Runs in the unnamed plane-wave code with PBEsol are used to find the shear strain ε_xy at which the energy above the undeformed crystal of Sr (fcc) comes to 0.5 meV/atom, to within 0.1 meV/atom. The available settings are +0.29, +0.57, +0.86, +1.14, +1.43, +1.71 and +2 %, and no others.

A first run is made at +0.57 %. It gives 0.3 meV/atom. The value so far is too low. Since the energy rises as the crystal is deformed further, the next setting is +1.14 %, on the side this points to. It gives 1.0 meV/atom. The target lies between the results at +0.57 % and +1.14 %, so the next run is at +0.86 %. It gives 0.6 meV/atom. That meets the target of 0.5 meV/atom within the tolerance, so no further runs are needed.